**Finding the biaxial strain in the (010) plane that gives ScAl4InN6 (Cm) a chosen density**

Using PET-MAD-S 1.6 in UPET 0.3.1, I searched for the biaxial strain in the (010) plane at which ScAl4InN6 (Cm) has a density of 4.227 g/cm³, with a tolerance of 0.008 g/cm³. In practice, runs were possible at the following settings and no others: -1.5, -0.75, 0, +0.75 and +1.5 %.

The search began with a run at 0 %, giving 4.151 g/cm³. It is known that stretching a crystal usually lowers its density. As the result up to this point was too low, this pointed towards -1.5 %, which gave 4.229 g/cm³. With 4.229 g/cm³ at -1.5 %, the target is met, and two runs were needed altogether.